Finding the biaxial strain in the (001) plane that gives TiSiC2 (Cm) a target volume per atom

The aim is to find the biaxial strain in the (001) plane at which TiSiC2 (Cm) has a volume per atom of 11.784 Å³, to within 0.020 Å³. Calculations use PET-OMat-S in UPET. The choice of setting is limited to -1.6, -0.8, 0, +0.8 and +1.6 %.

A first calculation at 0 % yields 11.896 Å³. The last result is too high, and stretching a crystal usually gives it more volume. The next setting is -0.8 %. It yields 11.780 Å³. This lies within the tolerance. The search stops here, after two runs.